The task is to find which of 13 crystals of three elements has a Debye temperature of 369.1 K, to within 20.0 K. Calculations with SevenNet-l3i5 in SevenNet give the Debye temperature of one candidate at a time. Previous calculations fix the mean nearest-neighbour distance of every candidate. The table below gathers these results.

<table>
<tr><th>candidate</th><th>mean nearest-neighbour distance (Å)</th></tr>
<tr><td>TiCrN2 (P4/mmm)</td><td>2.09</td></tr>
<tr><td>BaNbO3 (P6_3/mmc)</td><td>2.26</td></tr>
<tr><td>ZrTeO4 (Cmmm)</td><td>2.15</td></tr>
<tr><td>Ca2Nb2O7 (Cmc2_1)</td><td>2.01</td></tr>
<tr><td>CaSn2Pb (P4/mmm)</td><td>3.43</td></tr>
<tr><td>TiMoC (R3m)</td><td>2.10</td></tr>
<tr><td>WSiGe (I4mm)</td><td>2.66</td></tr>
<tr><td>Al2Cu3S6 (R3)</td><td>2.25</td></tr>
<tr><td>Cr2Al2C3 (C2/m)</td><td>1.98</td></tr>
<tr><td>Si2Ge3C (I-4m2)</td><td>2.23</td></tr>
<tr><td>CoRu2Sn (Heusler)</td><td>2.67</td></tr>
<tr><td>CoCuRu2 (Pmmm)</td><td>2.58</td></tr>
<tr><td>GaInSb2 (C222)</td><td>2.91</td></tr>
</table>

For crystals of three elements, earlier results link a larger mean nearest-neighbour distance to a lower Debye temperature in most cases, and the search relies on this link.

For the first candidate, Al2Cu3S6, the calculation gives 283.7 K.

To raise the result, the next candidate is Ca2Nb2O7, whose mean nearest-neighbour distance of 2.01 Å is smaller. It gives 463.0 K.

A straight line through the last two results puts the target at a mean nearest-neighbour distance of about 2.14 Å. Of the candidates left, ZrTeO4 comes nearest with 2.15 Å, and it gives 466.4 K.

For ZrTeO4, the value moves the wrong way despite its mean nearest-neighbour distance, which shows the limits of the rule of thumb. The search continues. To bring the result down, the next candidate is Si2Ge3C, whose mean nearest-neighbour distance of 2.23 Å is larger. It gives 352.0 K.

This crystal fits the target of 369.1 K, and the search concludes after four runs in total.